# A search among crystals that contain calcium for a given elastic constant C11

This search looks among 9 crystals that contain calcium for one with an elastic constant C11 of 70 GPa, within 9 GPa. Candidates are calculated one by one with MACE-MPA-0 in MACE.

We start from known values of the formation energy. Earlier calculations give them for all candidates, as listed below.

```
candidate,structure,formation energy (eV/atom)
BaCaNb2O6,Fm-3m,-2.85
SrCaSn2O6,P4/mmm,-2.29
CaSn2PbO6,P4/mmm,-1.87
CaZrTiPbO6,P4mm,-2.90
CaBeO2,I-42d,-2.81
Ca3Au8,Im-3m,-0.49
CaZn2AsP,P3m1,-0.68
CaMg4Sc,P-6m2,-0.03
CaGe2Sn2,P-3m1,-0.17
```

Earlier results for crystals that contain calcium show a trend. Those with a higher formation energy mostly have a lower elastic constant C11. We use this to guide the choice.

CaBeO2 is the first candidate. It gives 270 GPa. The result is above the target. The next choice is CaZn2AsP, with a higher formation energy of -0.68 eV/atom. It gives 117 GPa. A linear estimate from the last two results gives a formation energy of about -0.03 eV/atom. The closest remaining candidate is CaMg4Sc, at -0.03 eV/atom. It gives 68 GPa. This is the crystal we were looking for. No more candidates are needed.